At which strain along [11-20] under uniaxial stress does the volume per atom of SiC (wurtzite) come to 10.333 Å³, within 0.006 Å³? This was determined from EDIP calculations in LAMMPS. Only the settings -1.5, -1, -0.5 and 0 % are accessible in the present set of runs.

The first run, at 0 %, gives 10.377 Å³.
At this stage the result was too high. It is known that stretching a crystal usually gives it more volume, so −0.5 % was chosen next, giving 10.347 Å³.
Because the previous step did not go far enough, the next run was at −1 %. It gives 10.318 Å³.
Between the adjacent settings −1 % and −0.5 % the result passes through the target of 10.333 Å³, yet neither falls within the tolerance. −0.5 % gives the nearest value, 10.347 Å³. Interpolating linearly, the target would be met at about −0.74 %.